**Matching a required band gap within films that contain lithium**

This search targets a band gap of 3.369 eV, within 0.200 eV, among 14 films that contain lithium. Each candidate is calculated separately with PBE in VASP.

Below, each candidate is given with its mean nearest-neighbour distance from prior calculations.

| candidate | crystal structure | film | mean nearest-neighbour distance (Å) |
|---|---|---|---|
| LiC(100) | Immm | 5.4 Å | 1.710 |
| LiNiO2(100) | C2/m | 7.2 Å | 1.857 |
| LiFeO2(001) | I4_1/amd | 4.2 Å | 2.021 |
| CaLiMg2(110) | P4/mmm | 5.1 Å | 3.139 |
| Li2GaPTe(110) | P4/mmm | 10.2 Å | 2.541 |
| Li2InCuP2(001) | – | 7 Å, Li at the surface | 2.743 |
| LiAg2(0001) | P-3m1 | 6.8 Å | 2.732 |
| Li5Zn7In2P7(110) | – | 14 Å, In at the surface | 2.493 |
| LiBO2(110) | I-42d | 8.9 Å | 1.562 |
| Li4IN(11-20) | R-3m | 7.7 Å | 2.097 |
| LiZnSb(10-10) | P6_3mc | 7.7 Å | 2.609 |
| LiCuO(110) | I4/mmm | 6.0 Å | 1.892 |
| LiCu3(100) | I4/mmm | 7.3 Å | 2.500 |
| NaLiCl2O8(010) | Amm2 | 10.2 Å | 1.580 |

Guided by earlier results for films that contain lithium, in which the band gap is mostly smaller where the mean nearest-neighbour distance is larger, the search proceeds accordingly.

We start with LiCu3(100), which gives 0.000 eV. Too low: the next candidate needs a smaller mean nearest-neighbour distance. LiC(100), at 1.710 Å, yields 3.363 eV. This is the crystal sought, and the search ends after two runs.